I search for the strain along [1-100] under uniaxial stress that gives BN (P6_3/mmc) a mean nearest-neighbour distance of 1.443 Å, within 0.002 Å. The runs use LDA in CP2K 2026.2. The available runs cover -3, -1.5, 0, +1.5 and +3 %, with nothing in between.

The first result, at -3 %, is 1.408 Å. So far the value comes out too low. I choose -1.5 % next because stretching a crystal usually moves its atoms apart, and it gives 1.422 Å. The step helps but falls short, so 0 % is next. It gives 1.437 Å. The value moves toward the target without reaching it, so I go on to +1.5 % and get 1.442 Å. It falls within the tolerance, which ends the search after four runs.